We seek a crystal among 13 crystals that contain indium with a formation energy of −1.94 eV/atom, within 0.08 eV/atom. The formation energy is computed for one candidate at a time. The calculations use LDA in Quantum ESPRESSO. Earlier calculations give the mean nearest-neighbour distance of each candidate. The table lists these values.

```json
[
  {"candidate": "In3P2N (P3m1)", "mean nearest-neighbour distance (Å)": 2.325},
  {"candidate": "AlInTe2 (I4/mcm)", "mean nearest-neighbour distance (Å)": 2.799},
  {"candidate": "Sc5InN6 (P-3m1)", "mean nearest-neighbour distance (Å)": 2.220},
  {"candidate": "YSc2InN4 (R-3m)", "mean nearest-neighbour distance (Å)": 2.262},
  {"candidate": "Ga5InP4 (R3m)", "mean nearest-neighbour distance (Å)": 2.351},
  {"candidate": "InCoCu (P3m1)", "mean nearest-neighbour distance (Å)": 2.527},
  {"candidate": "Y2Sc2InN5 (C2/m)", "mean nearest-neighbour distance (Å)": 2.264},
  {"candidate": "InAg2Sb (Pmm2)", "mean nearest-neighbour distance (Å)": 2.861},
  {"candidate": "AlInSe2 (I4/mcm)", "mean nearest-neighbour distance (Å)": 2.747},
  {"candidate": "VInO4 (Cmcm)", "mean nearest-neighbour distance (Å)": 1.763},
  {"candidate": "In2CS (P3m1)", "mean nearest-neighbour distance (Å)": 2.246},
  {"candidate": "Ga5InN6 (P-3m1)", "mean nearest-neighbour distance (Å)": 2.116},
  {"candidate": "InAlN2 (P-6m2)", "mean nearest-neighbour distance (Å)": 2.034}
]
```

We limit the rule to crystals that contain indium. For these, earlier results show that a larger mean nearest-neighbour distance mostly means a higher formation energy. The next candidate is chosen accordingly.

We start with Y2Sc2InN5. The result is −1.73 eV/atom. The value is too high. We choose Sc5InN6, whose mean nearest-neighbour distance is smaller, at 2.220 Å. It returns −1.95 eV/atom. This crystal fits. The search is complete after two runs.